I looked for the shear strain between [100] and [010] at which Cu3PSe2S2 (C2) has a band gap of 0.36 eV, allowing 0.01 eV either way, and used PBEsol in the unnamed code for every run. The settings are limited to 0, +2.25, +4.5 and +6.75 %, so any run has to use one of them.

At 0 %, the first run gave 0.41 eV. The first run, made at the limit of the available settings, produced a value that was too high. All remaining candidates therefore lay on one side of it, and of these I took +2.25 %, which gave 0.38 eV.

Following a straight line through the last two runs leads to about +3.8 %. The nearest available setting, +4.5 %, gave 0.36 eV. Since this lies within the tolerance, no further runs were needed. The search took three runs in total.